# Tuning the volume per atom of Rb2GeS3 (C2/m) through the biaxial strain in the (100) plane

To find the biaxial strain in the (100) plane that gives Rb2GeS3 (C2/m) a volume per atom of 30.00 Å³ (within 0.05 Å³), I ran MACE with MACE-MPA-0+D3(BJ) at several settings. The calculations can only be done at -1, -0.5, 0, +0.5 and +1 %, so those are the values to pick from.

At 0 %, the result was 30.47 Å³. So far the value is too high. Since stretching a crystal usually gives it more volume, the next setting should be -0.5 %. It gives 30.24 Å³. A straight line through the last two runs reaches the target at about -1.02 %. The nearest available setting is -1 %. It gave 30.01 Å³. This lies within the tolerance of the target. The search took three runs.